Among 14 crystals of space group R3m that contain phosphorus, we look for a bulk modulus of 75 GPa, allowing a tolerance of 1 GPa. The bulk modulus is computed with SevenNet-l3i5 in SevenNet, one candidate at a time.

Values of the formation energy are already available for all candidates from earlier calculations and are summarized in the following table.

| candidate | formation energy (eV/atom) |
|---|---|
| In7As3P4 | −0.2246 |
| Ga5As2P3 | −0.3851 |
| In5As2P3 | −0.2277 |
| Al8Sb3AsP4 | −0.3795 |
| Ga5As4P | −0.3593 |
| B5As4P | −0.1074 |
| AlGa6As4P3 | −0.3942 |
| Al4SbAs2P | −0.4172 |
| AlGa4AsP4 | −0.4486 |
| GaInSbP | −0.1114 |
| In5As4P | −0.2298 |
| Ga4Sb2AsP | −0.2172 |
| Al2Ga3AsP4 | −0.4918 |
| Al5As2P3 | −0.5861 |

The choice of the next candidate follows a tendency seen in earlier results for crystals of space group R3m that contain phosphorus, where a higher formation energy mostly goes with a lower bulk modulus.

Starting with Ga5As4P, we obtain a bulk modulus of 62 GPa. Since the result is too low, the next candidate should have a lower formation energy. We choose AlGa4AsP4, with −0.4486 eV/atom, and obtain 71 GPa. The last two results define a straight line that reaches the target at a formation energy of about −0.4883 eV/atom. The nearest candidate still available is Al2Ga3AsP4, with −0.4918 eV/atom, and its result is 75 GPa. No further crystals need to be examined, since this one meets the target within the tolerance.